The task is to find which of 11 crystals of space group R3m has a minimum optical phonon frequency of 199.1 cm⁻¹, within 4.0 cm⁻¹. The minimum optical phonon frequency is calculated for one candidate at a time, with PBE+D3(BJ) in Quantum ESPRESSO 7.5.

The bulk modulus of every candidate is known from earlier calculations. It is listed below.

```
candidate	bulk modulus (GPa)
AlBPN	172.3
Al2PN	115.3
GaBP2	108.5
GaInSe2	28.7
BiSbTe2Se	40.4
Sb2TeSeS	42.2
Al2SeS	32.3
In2SeS	28.9
In2TeSe	25.2
Al2TeSe	27.7
GaInSeS	31.2
```

Earlier results for crystals of space group R3m show a trend. Those with a higher bulk modulus mostly have a higher minimum optical phonon frequency. This guides the choice. The rule applies only to crystals of space group R3m. First candidate: BiSbTe2Se. The calculation gives 45.3 cm⁻¹. Too low. The next pick is AlBPN, whose bulk modulus is higher, at 172.3 GPa. The result is 198.7 cm⁻¹. This crystal is the one sought. The search ends.